**Searching among crystals that contain zinc for a given band gap**

Calculations with mBJ, carried out in VASP for one candidate after another, are used to find which of 13 crystals that contain zinc has a band gap of 4.162 eV within 0.100 eV. The crystal structures had been relaxed beforehand with PBEsol. The following table gives the mean atomic mass, known already, for all candidates.

| candidate | mean atomic mass (u) |
|---|---|
| Mg3ZnGe2O8 (R-3m) | 29.4 |
| Zn4Te2SeS (P3m1) | 78.5 |
| Zn3CdO4 (Cm) | 46.6 |
| ZnSiAs2 (I-42d) | 60.8 |
| ZnS (R3m) | 48.7 |
| MgZnGeO4 (Imma) | 32.3 |
| MgZnF4 (I4_1md) | 27.6 |
| Zn2Cd3Hg5Te10 (P1) | 137.3 |
| Mg3Zn2S5 (Immm) | 36.4 |
| Mg2Zn3CdO6 (P3m1) | 37.8 |
| ZnGa6SiN8 (P-42m) | 39.0 |
| Mg6ZnSe7 (R-3m) | 54.6 |
| Mg5ZnSe6 (Cmmm) | 55.1 |

Previous results for crystals that contain zinc indicate that a higher mean atomic mass mostly comes with a smaller band gap. Candidates are chosen with this in mind. A first calculation, for ZnGa6SiN8, yields a band gap of 2.676 eV. This is too low, so a crystal with a lower mean atomic mass comes next: MgZnF4, with 27.6 u. It gives 7.744 eV. Drawing a straight line through the last two points, one expects the target at a mean atomic mass of roughly 35.7 u. The nearest remaining crystal is Mg3Zn2S5, with 36.4 u, which yields 2.680 eV. A straight line through the last two results puts the target at a mean atomic mass of about 33.8 u. Of the crystals left, MgZnGeO4 comes nearest, at 32.3 u, and gives 4.018 eV. With the last value too low, Mg3ZnGe2O8 is taken next, as its mean atomic mass (29.4 u) is lower. The calculation yields 4.222 eV. Here the target of 4.162 eV is met, and the crystal in question has been found after five runs.